At what number of layers would the electron affinity of AuBr (P4_2/ncm) reach 3.87 eV, within 0.02 eV? Calculations with PBE+D3(BJ) in GPAW were used to find out. Only a fixed set of settings was available for the simulations: 1, 2, 3 and 5 layers.

The initial run was made at 2 layers and gave 3.75 eV. Since the result fell short and a single run said nothing about the direction, 5 layers was tried next. It gave 3.87 eV. That was close enough to 3.87 eV, and the search ended after two runs.